Which of 16 single layers has an in-plane Young's modulus of 76.4 N/m, within 4.0 N/m? We answer this by calculating one candidate at a time with r2SCAN in GPAW.

For each candidate, the mean nearest-neighbour distance is known from previous calculations, as listed here.

```
candidate,mean nearest-neighbour distance (Å)
C,1.417
AgSbBr4,2.821
ZnSnS2,2.421
Bi2Te3,3.103
Ga6Te2Se3S,2.452
MoS2,2.406
W2Se3S,2.470
YTeCl,2.901
Ge,2.332
Si5C3,1.854
HgSnS2,2.561
AlSe,2.453
NbSe2,2.605
ZrSeS,2.628
GaInTe2,2.686
Bi2Se3,2.903
```

Among single layers, a larger mean nearest-neighbour distance mostly goes with a lower in-plane Young's modulus, as earlier results show. We use this to choose which candidate to calculate.

Run 1: NbSe2, which gives 84.5 N/m. The value exceeds the target. A candidate with a larger mean nearest-neighbour distance is ZrSeS (2.628 Å), and its result is 74.1 N/m. Hence this crystal is the one we set out to find, and the search ends.